## Screening of crystals with the wurtzite structure for a target effective hole mass

The question addressed is which of 9 crystals with the wurtzite structure has an effective hole mass of 0.424 mₑ, within 0.020 mₑ. The effective hole mass is calculated one candidate at a time with rSCAN in GPAW.

The following table lists the minimum direct gap of the candidates, taken from earlier calculations.

| candidate | minimum direct gap (eV) |
|---|---|
| InP | 1.08 |
| CdSe | 1.06 |
| AlN | 4.95 |
| AlP | 2.89 |
| GaN | 2.32 |
| BN | 9.01 |
| CdS | 1.59 |
| BP | 2.89 |
| GaP | 1.72 |

Among crystals with the wurtzite structure, a larger minimum direct gap has mostly been found together with a larger effective hole mass in earlier results. The choice of the next candidate is guided by this. A first calculation was made for AlP, giving 0.458 mₑ. That is too high, so the next candidate should have a smaller minimum direct gap: GaN, with a minimum direct gap of 2.32 eV. It gives 0.419 mₑ. With this result, the crystal sought is identified, and the search is stopped.